Screening films with (10-10) faces for a target work function

The question is which of 11 films with (10-10) faces has a work function of 4.779 eV, within 0.050 eV. I calculate the work function for one candidate at a time with AM05 in SIESTA 5.4.2.

Known values of the mean nearest-neighbour distance, from earlier calculations, for each candidate:

| candidate | crystal structure | film | mean nearest-neighbour distance (Å) |
|---|---|---|---|
| NiCuSb2(10-10) | P-3m1 | 3.5 Å | 2.5265 |
| Zn3SeO2(10-10) | – | 8 Å, Se at the surface | 2.0303 |
| CrPdSb2(10-10) | – | 7 Å, Sb at the surface | 2.6891 |
| PtTe2(10-10) | CdI2 type | 7.0 Å | 2.6624 |
| Mn2Fe4Ni3(10-10) | – | 10 Å, Mn at the surface | 2.4139 |
| Fe4Ni3Ru2(10-10) | – | 10 Å, Ru at the surface | 2.3986 |
| Fe2Ni(10-10) | – | 10 Å, Fe at the surface | 2.3495 |
| CrPdSbP(10-10) | – | 7 Å, P at the surface | 2.4993 |
| CrPdSiSb(10-10) | – | 7 Å, Si at the surface | 2.5241 |
| Zr2BC(10-10) | R-3m | 5.8 Å | 2.2178 |
| CrPdSbAs(10-10) | – | 7 Å, As at the surface | 2.5745 |

Guide for the search: among films with (10-10) faces, earlier results show that a larger mean nearest-neighbour distance mostly comes with a larger work function.

1. My first calculation is for NiCuSb2(10-10). It gives 4.553 eV.
2. Too low. The next candidate has a larger mean nearest-neighbour distance: CrPdSbAs(10-10) (2.5745 Å). The result is 4.724 eV.
3. The value is below the target. I move to PtTe2(10-10), whose mean nearest-neighbour distance is larger (2.6624 Å), and obtain 4.762 eV.

That matches the target of 4.779 eV within the tolerance, and I stop after three runs.